This entry searches for the pressure at which Pd (fcc) has a change in volume per atom of -3.8 %, within 0.1 %. All runs use r2SCAN in the unnamed code. Runs are available only at 2, 4, 6 and 8 GPa.

Starting at 4 GPa gives -2.0 %. The result is too high. One point does not give a direction. So the next run is at 6 GPa, giving -3.0 %. The last two runs, joined by a straight line, point to about 7.6 GPa. The closest available setting is 8 GPa, which gives -3.8 %. That is close enough to -3.8 %. Search done after three runs.